Using AM05 in SIESTA 5.4.2, we work through 11 crystals that contain tungsten, one at a time, in search of a density of states near the Fermi level of 0.73 states/eV per atom within 0.02 states/eV per atom. Before these calculations, the crystal structures are relaxed with r2SCAN. Each candidate comes with a known mean atomic mass, collected in the table below.

| candidate | structure | mean atomic mass (u) |
|---|---|---|
| HfWMo2N4 | C2/m | 76.28 |
| HfW2MoN4 | P-3m1 | 87.27 |
| VWSi4 | C2/m | 57.85 |
| W7Mo | C2/m | 172.85 |
| WMoS6 | P4mm | 59.02 |
| NbWSi4 | C2/m | 64.85 |
| TiWSiC | R3m | 67.95 |
| NiW | P4/mmm | 121.27 |
| W2B | I4/mcm | 126.16 |
| RuWN | I-4m2 | 99.64 |
| TaW3Mo2 | Amm2 | 154.06 |

The choice follows a trend from earlier results for crystals that contain tungsten: where the mean atomic mass is higher, the density of states near the Fermi level is mostly higher as well.

We calculate NiW first and obtain 0.92 states/eV per atom. This is too high, so we turn to a crystal with a lower mean atomic mass: HfW2MoN4, with 87.27 u, which gives 0.35 states/eV per atom. From a linear estimate through the last two results, the target lies at a mean atomic mass of about 109.94 u. The closest remaining crystal, RuWN (99.64 u), gives 0.74 states/eV per atom. The value lies within the tolerance, so this is the crystal in question and no further candidates need checking.